The task is to find which of 13 films with (001) faces has an ionisation energy of 6.37 eV, within 0.10 eV. The ionisation energy is calculated for one candidate at a time with LDA in Quantum ESPRESSO. Values of band gap for each candidate, from earlier calculations, are listed below.

| candidate | crystal structure | film | band gap (eV) |
|---|---|---|---|
| RbF(001) | rock salt | 8.2 Å | 5.10 |
| Ti3S2O4(001) | – | 9 Å, S at the surface | 0.47 |
| Al2O3(001) | C2/m | 16.3 Å | 2.98 |
| RbKF2(001) | – | 11 Å, K at the surface | 5.39 |
| SiGe(001) | Pmma | 5.5 Å, H-capped | 1.69 |
| RuP4(001) | P-1 | 11.6 Å | 0.16 |
| TiO2(001) | P4_2/mnm | 7.3 Å | 1.61 |
| MgO(001) | rock salt | 8.3 Å | 3.73 |
| Sc2AlN3(001) | Cmcm | 8.7 Å | 0.55 |
| PbS(001) | rock salt | 14.6 Å | 0.57 |
| SiO2(001) | P4_12_12 | 6.8 Å | 3.62 |
| ZrO2(001) | P2_1/c | 7.8 Å | 3.73 |
| AlGaO3(001) | C2/m | 5.5 Å | 2.12 |

The selection uses a trend from earlier results for films with (001) faces: where the band gap is larger, the ionisation energy is mostly higher.

1. The search starts with Sc2AlN3(001), which gives 3.89 eV.
2. Too low. Moving to a larger band gap, the next run is MgO(001) (band gap 3.73 eV), with a result of 5.53 eV.
3. A straight line through the last two results puts the target at a band gap of about 5.36 eV. Of the remaining candidates, RbKF2(001) comes nearest (5.39 eV), and it gives 6.48 eV.
4. Fitting a straight line to the last two points, the target corresponds to a band gap near 5.20 eV. RbF(001), at 5.10 eV, is the nearest candidate left and yields 6.10 eV.

The search terminates here, after four runs, with no crystal found. The current results, read against the search rule, indicate a band gap between 5.10 eV and 5.39 eV for the wanted crystal. No remaining candidate has a band gap within these limits. The closest computed value was 6.48 eV, for RbKF2(001).